Which biaxial strain in the (0001) plane gives CuCl (wurtzite) a mean nearest-neighbour distance of 2.3362 Å, to within 0.0020 Å? This is determined by calculations with PET-OMat-S in UPET. Runs are possible at -1, 0, +1 and +2 % only.

At 0 %, the result is 2.3179 Å.

Value too low. The correction follows from the fact that stretching a crystal usually moves its atoms apart, so +1 % is run next and gives 2.3360 Å.

That meets the target of 2.3362 Å. Search complete.